At what biaxial strain in the (0001) plane does the in-plane stress of Re3MoTe4S4 (R3m) come to 2.0 GPa, within 0.4 GPa? To find out, we ran PBE calculations in GPAW 26.7.0 at several settings. Because runs can only be done at -3, -1.5, +1.5 and +3 %, the question has to be settled at one of these settings.

At +3 %, the first calculation yields 3.5 GPa.

Our current value is too high. Physics points the way here: more stretching needs more tensile stress. Following that, we moved to -1.5 % and obtained -2.2 GPa.

Drawing a straight line through the last two results puts the target near +1.8 %, so we run at +1.5 %, the closest setting available, and get 1.9 GPa.

That is close enough to the target of 2.0 GPa, and no further runs are needed.